Search among crystals that contain indium for a target formation energy

To find which of 13 crystals that contain indium reaches a formation energy of -0.5413 eV/atom within 0.0900 eV/atom, we ran MACE-MPA-0 calculations in MACE, one candidate at a time.

The volume per atom of each candidate was already known from earlier calculations and is listed below.

| candidate | volume per atom (Å³) |
|---|---|
| GaIn3Te4 (I422) | 32.529 |
| Ga3In3As4N2 (Pm) | 21.432 |
| Ga3InSb4 (Pmm2) | 31.296 |
| InCu3O2 (Pmma) | 15.502 |
| GaIn2Sb3 (Cm) | 33.899 |
| TaInSeS (Pmm2) | 23.101 |
| YInPdO4 (I4mm) | 12.947 |
| ScAl2InO6 (I-42m) | 9.949 |
| MgGaIn2 (I-4m2) | 23.342 |
| La3InO (Pm-3m) | 25.972 |
| Al2GaInN4 (P3m1) | 12.155 |
| TaInO4 (P-4m2) | 11.589 |
| Ti3InC (Pm-3m) | 15.111 |

The choice followed earlier results for crystals that contain indium, in which a larger volume per atom was mostly accompanied by a higher formation energy.

We started with GaIn2Sb3, which gave -0.1272 eV/atom. Since the result was too high, we chose Ga3InSb4, with a smaller volume per atom (31.296 Å³). Its result was -0.1454 eV/atom. Too high. The next candidate, MgGaIn2, had a smaller volume per atom of 23.342 Å³ and came out at -0.0395 eV/atom. The result for MgGaIn2 moved away from the target, against the rule of thumb, so the volume per atom was not all that counted. The search went on. Since the result was too high, we chose Ga3In3As4N2, with a smaller volume per atom (21.432 Å³). Its result was -0.1087 eV/atom. This was too high, so a crystal with a smaller volume per atom came next: InCu3O2, whose volume per atom is 15.502 Å³. It gave -0.4888 eV/atom. The result was within the tolerance, and the search ended with this crystal.